For FeNiPt (P3m1), we look for the biaxial strain in the (0001) plane at which the strain normal to the plane equals -0.65 % within 0.10 %. Each run uses PET-OMat-S in UPET. The setting must come from the list -2, -1, +1 and +2 %, as these are the only values at which a run is possible.

The search opens with a run at -2 %. It yields 1.21 %. The value so far is too high. Since a crystal that is stretched in a plane usually gets thinner across it, the next run moves to +1 %, which gives -0.66 %. After two runs, the setting +1 % yields -0.66 % and so meets the target.